Question: which of 13 films that contain cadmium has an electron affinity of 4.56 eV, within 0.08 eV? We calculate the electron affinity with PBEsol in Quantum ESPRESSO, one candidate at a time. Earlier calculations give the band gap for each candidate, as follows.

```
candidate          crystal structure                     film  band gap (eV)
BaCdTe2(110)                       –  10 Å, Cd at the surface            0.4
La2CdSnO6(001)                P2_1/c                    9.0 Å            1.9
CdSnO3(001)                     C2/m                    7.0 Å            1.4
MgZn2CdO4(010)                    Cm                    6.7 Å            1.4
ZnCd4Te4Se(11-20)                R3m                    6.7 Å            1.5
MgCdTe2(11-20)                  P3m1                    9.1 Å            2.0
HfCdAs2O8(100)                 I-4m2                   10.3 Å            2.6
Cd2HgF6(100)                    Immm                    3.8 Å            2.4
Mg2Cd3Te5(11-20)                 R3m                    6.9 Å            1.8
ZnCdTe2(11-20)                  P3m1                    4.4 Å            2.5
CdGeO3(11-20)                   R-3c                    7.9 Å            1.0
CdO(110)                 zinc blende                   10.8 Å            0.4
MgCd2O3(11-20)                  P3m1                    6.9 Å            1.1
```

In earlier results for films that contain cadmium, band gap and electron affinity mostly move in opposite directions: a larger band gap, a smaller electron affinity. That tells us where to look.

Starting with Mg2Cd3Te5(11-20), we get an electron affinity of 3.60 eV. The result is below the target, so we move to a smaller band gap. MgCd2O3(11-20) has 1.1 eV and gives 4.61 eV. This crystal meets the condition, and the search ends here.